**Locating a prescribed maximum gap near the Fermi level within point defects in crystals that contain oxygen**

Among 11 point defects in crystals that contain oxygen, the search looks for a maximum gap near the Fermi level of 3.393 eV, allowing 0.100 eV. Each candidate is calculated separately with PBEsol in Quantum ESPRESSO 7.5.

From earlier calculations, the distance to the site's neighbours is known for each candidate. The values are:

```
candidate  crystal structure                      defect  mean distance to neighbours (Å)
BaZrP2O8               P-3m1  Ge-doped, cell of 36 atoms                           1.7472
SiO2                  P3_221                     5.56% N                           1.7083
NaH3SO5                   Cc                        5% N                           1.0472
PbTiO3                  P4mm                      25% Sc                           2.0424
BaSrTi2O6               Amm2                     8.33% N                           1.9550
NbPO5                 P4/nmm  As-doped, cell of 28 atoms                           1.6935
BaSnO3      cubic perovskite  La-doped, cell of 40 atoms                           2.8126
ZnO              zinc blende                    12.5% Cl                           2.3446
Cu2O                   Pn-3m                    3.12% Ge                           2.1019
Y2Si2O7                 C2/m  Al-doped, cell of 33 atoms                           1.7542
AlGaIn2O6              P-6m2  Pb-doped, cell of 30 atoms                           2.3196
```

Previous results on point defects in crystals that contain oxygen indicate that the maximum gap near the Fermi level is mostly smaller when the distance to the site's neighbours is larger. This trend directs the search. The first candidate is ZnO with 12.5% Cl. Its maximum gap near the Fermi level comes out as 0.559 eV. Too low. A crystal with a smaller distance to the site's neighbours is chosen, As-doped NbPO5 (1.6935 Å), and gives 3.267 eV. Below target, so the next candidate is NaH3SO5 with 5% N, with a smaller distance to the site's neighbours of 1.0472 Å. It gives 3.424 eV. This crystal is the one sought, and the search stops after three runs.